The aim is to identify, among 15 crystals of space group P3m1 that contain selenium, a crystal with a band gap of 0.4 eV within 0.1 eV, calculating the band gap of one candidate after another with WC in GPAW. Structural relaxation was done separately, with PBEsol, prior to the calculations reported here.

What is known beforehand is the mean atomic mass of each candidate, as given below.

```
candidate    mean atomic mass (u)
MgZn2Se3                       65
Cd2SeS                         84
Cd5HgTeSe5                    107
MgCdHgSe3                      96
Mg3HgTe2SeS                    80
Zn5CdTe5Se                     96
Hg2SeS                        128
Zn4SeS3                        55
TlAgSe2                       118
MgPbTeSe                      110
TiSnSe                         82
Cd3HgTe2SeS                   113
Zn2Cd2SeS3                     66
Mg4TeSe3                       58
Zn3HgTe2SeS                    95
```

Earlier results for crystals of space group P3m1 that contain selenium point to a tendency for the band gap to be smaller when the mean atomic mass is higher, and the search makes use of this.

The crystal TiSnSe comes first, and its band gap turns out to be 0.0 eV.

That is too low, so a crystal with a lower mean atomic mass is chosen next: Zn2Cd2SeS3, whose mean atomic mass is 66 u. It gives 1.1 eV.

By a linear estimate from the last two results, the target corresponds to a mean atomic mass near 76 u. The closest remaining candidate is Mg3HgTe2SeS (80 u), which yields 0.4 eV.

The value is close enough to the target of 0.4 eV, so the search ends with this crystal.